The aim is to find the share of Ga replaced by Al at which Ga2PbO4 (Ama2) has a band gap of 3.70 eV (within 0.02 eV), using LDA calculations carried out with SIESTA 5.4.2. At 0, 25, 50, 75 and 100 %, and at no other setting, runs could be performed.

The search begins at 75 %, where the result is 3.58 eV.

To see which way to move from a value that is too low, the setting is changed to 25 %, where the result is 3.34 eV.

A straight line through the last two runs reaches the target at about 100 %. The nearest available setting is 100 %, which gives 3.71 eV.

The search stops at 100 %, which gives 3.71 eV and so meets the target.